At which strain along [001] under uniaxial stress does the band gap of Bi2SeO2 (I4/mmm) reach 0.315 eV, within 0.005 eV? We answer this with PBEsol calculations in SIESTA. We pick the answer from -1.5, -0.75, 0, +0.75 and +1.5 %, because those are the only settings we can run.

Our first run uses 0 % and returns 0.354 eV. This is too high, and one run does not show which way to go, so we try +1.5 % next. It gives 0.401 eV.

From the last two runs, a linear estimate gives about -1.24 %. The nearest setting we can use is -1.5 %, and it gives 0.302 eV. The target lies between the results at -1.5 % and 0 %, so we try -0.75 %, which lies between them. It gives 0.329 eV. No setting reaches 0.315 eV within the tolerance. The target lies between the results for -1.5 % and -0.75 %, but neither comes close enough. The closest is -1.5 %, with 0.302 eV. A straight line between the two results reaches 0.315 eV at about -1.14 %.